For BaTe (rock salt), we search for the biaxial strain in the (110) plane that brings the density to 5.27 g/cm³. A result within 0.01 g/cm³ counts as a match. The method is PET-OMat-S+D3(BJ), and the program is UPET 0.3.1. Only the following settings are possible for the runs: -2, -1, 0, +1 and +2 %.

The first result, at 0 %, is 5.14 g/cm³. The result was too low, so the setting had to change. From physics, stretching a crystal usually lowers its density. This points to −1 %, which gave 5.21 g/cm³. We draw a straight line through the last two results. It meets the target at about −1.9 %. So we run at −2 %, the closest available setting, and get 5.27 g/cm³. So the target of 5.27 g/cm³ is met within the tolerance. It took three runs.